The aim is to find, among 13 crystals of space group P3m1 that contain carbon, one with a formation energy of 0.628 eV/atom to within 0.050 eV/atom. Each candidate was calculated in turn with PET-OMAD-S in UPET. For each candidate, the volume per atom from earlier calculations is as follows:

| candidate | volume per atom (Å³) |
|---|---|
| Al2CuGeC | 14.504 |
| NbWSi2C4 | 11.802 |
| SiSnC2 | 13.080 |
| Si4Ge3Pb2C3 | 18.187 |
| HfTi2CN2 | 10.251 |
| WMoC | 12.318 |
| Ta4WMoC6 | 10.696 |
| TaV2WCN3 | 9.527 |
| Ta3Nb3C4 | 13.115 |
| TiMo3CN3 | 9.824 |
| Si3SnC4 | 11.680 |
| TiMoCN | 10.004 |
| VWSi2C4 | 11.130 |

The choice is guided by earlier results for crystals of space group P3m1 that contain carbon: in these, a larger volume per atom usually comes with a higher formation energy.

The search starts with Ta4WMoC6, giving -0.411 eV/atom.

That is too low, so next is a crystal with a larger volume per atom: Al2CuGeC, at 14.504 Å³. It gives 0.256 eV/atom.

The value is too low, so the next candidate, Si4Ge3Pb2C3, has a larger volume per atom (18.187 Å³). It yields 0.610 eV/atom.

This crystal matches the target of 0.628 eV/atom, and the search stops.